The question is at which strain along [110] under uniaxial stress the Drude plasma energy of CoSi2 (fluorite) reaches 6.42 eV, within 0.01 eV. Calculations with PBEsol in VASP 6.6.1 answer it. Only the settings -1, 0, +1 and +2 % are available for runs.

Starting at 0 % gives a value of 6.48 eV. This is too high. One run does not show which way to go. A second run at +1 % gives 6.45 eV.

A straight line through the two latest points reaches the target at roughly +2.0 %. The setting +2 % comes closest. The run there gives 6.42 eV. This lies within the tolerance, and the search ends.